Solution: tuning the surface energy of WGe2 (I4/mmm) through the thickness of a film with (001) faces

Question: for which thickness of a film with (001) faces is the surface energy of WGe2 (I4/mmm) equal to 1.704 J/m², within 0.006 J/m²? I settle it with calculations at the PBEsol level in VASP 6.6.1. Only the following settings can be computed: 4.1, 8.2, 12.3 and 16.4 Å.

I start at 16.4 Å, which gives 1.825 J/m². Starting from the extreme setting gave a value that is too high, so I move inward to 12.3 Å. The result is 1.804 J/m². The last step went the right way but not far enough, so I go on to 8.2 Å. It gives 1.752 J/m². Since the last step helped but did not reach the target, I go further, to 4.1 Å. The result is 1.708 J/m². That is close enough to the target of 1.704 J/m², and I stop.

The table below lists every run I made, in the order I made them.

\begin{tabular}{lr}
\hline
thickness (Å) & surface energy (J/m²) \\
\hline
16.4 & 1.825 \\
12.3 & 1.804 \\
8.2 & 1.752 \\
4.1 & 1.708 \\
\hline
\end{tabular}